### Biaxial strain in the (0001) plane as a control on the maximum zone-centre phonon frequency without LO shift of Al2O3 (R-3c)

The task was to find the biaxial strain in the (0001) plane that brought the maximum zone-centre phonon frequency without LO shift of Al2O3 (R-3c) to 795.3 cm⁻¹, within 2.0 cm⁻¹. Calculations were done with HSE06 in VASP 6.6.1. Only the settings -2.25, -1.5, -0.75 and 0 % were accessible to the calculations.

The first run, at −1.5 %, gave 785.0 cm⁻¹. The value was below the target, and the direction was not yet known, so we tried −2.25 % next. This gave 796.6 cm⁻¹.

That result lay close enough to the target of 795.3 cm⁻¹, so no further runs were made. Between the runs, interpolation gave about −2.166 % for exactly 795.3 cm⁻¹.